Out of 10 crystals that contain oxygen, the search looks for one with a band gap of 2.01 eV ± 0.10 eV. Each candidate is calculated in turn with SCAN in VASP. All calculations start from structures previously relaxed with r2SCAN+rVV10.

The mean atomic mass, known for all candidates, is given in the table below.

| candidate | structure | mean atomic mass (u) |
|---|---|---|
| GeSnO2 | I4mm | 56 |
| ZnSeO4 | I4_1/a | 35 |
| BaSnBr2O2 | P4mm | 75 |
| Cr2SCl2O | Pmm2 | 37 |
| Sr3PbO4 | I4mm | 67 |
| CdSnO2 | Pmn2_1 | 66 |
| SnPbBr2O2 | P4mm | 86 |
| NiH2O2 | P-3m1 | 19 |
| GeSnO2 | Imma | 56 |
| MgCdPb2O4 | P4mm | 77 |

Earlier results for crystals that contain oxygen show that those with a higher mean atomic mass mostly have a smaller band gap. This guides the choice of the next candidate.

The search starts with ZnSeO4, which gives 2.74 eV.

To bring the result down, a crystal with a higher mean atomic mass is chosen, namely GeSnO2 (I4mm) at 56 u, and it yields 0.57 eV.

A linear estimate from the last two results places the target near a mean atomic mass of 42 u. The closest remaining candidate is Cr2SCl2O, at 37 u, which yields 1.43 eV.

The search closes here without a result. According to the results collected and the rule used to guide the search, a crystal meeting the aim would have a mean atomic mass from 35 u to 37 u, and no untried candidate lies in this range. The closest approach, 1.43 eV, belongs to Cr2SCl2O.